Among 9 crystals that contain zinc, a crystal with a bulk modulus of 67.5 GPa ± 1.0 GPa is sought. Candidates are calculated one by one with r2SCAN in the unnamed plane-wave code.

Earlier calculations give the following values of the volume per atom for the candidates.

| candidate | volume per atom (Å³) |
|---|---|
| ZnS (wurtzite) | 19.6 |
| Zn2Cd2SeS3 (P3m1) | 23.2 |
| ZnAg2SiSe4 (I-4) | 24.1 |
| ZnHgS2 (P4/mmm) | 18.8 |
| ZnSnAsP (Cc) | 23.9 |
| ZnO (P6_3mc) | 11.8 |
| ZnCd3Te2SeS (Cm) | 29.3 |
| HgZnTe2 (P-4m2) | 31.8 |
| Mg5ZnSe6 (P4/mmm) | 20.2 |

Trend for crystals that contain zinc from earlier results: larger volume per atom, mostly lower bulk modulus. The search follows this trend.

The first candidate is ZnHgS2. Its bulk modulus comes out as 85.7 GPa.

The result is too high. Zn2Cd2SeS3, with a larger volume per atom of 23.2 Å³, follows and gives 63.2 GPa.

This is too low, so a crystal with a smaller volume per atom is next: Mg5ZnSe6, with a volume per atom of 20.2 Å³. It gives 68.0 GPa.

This meets the target within the tolerance, and the search among the crystals ends here.